Finding the biaxial strain in the (100) plane that gives AlTlSe2 (I4/mcm) the wanted minimum direct gap

For AlTlSe2 (I4/mcm) we search for the biaxial strain in the (100) plane that gives a minimum direct gap of 0.191 eV within 0.005 eV. Each run is an LDA calculation in GPAW. Only 0, +0.75, +1.5 and +2.25 % are available as settings for a run.

At 0 % the result is 0.161 eV.

Because the first run already used an extreme setting and its value was too low, the search can only move in one direction. We tried +1.5 % next, which gives 0.229 eV.

From the last two runs, a straight line predicts the target at roughly +0.66 %. The nearest setting on offer is +0.75 %. It yields 0.192 eV.

The result lies within the tolerance, and we stop the search at this point.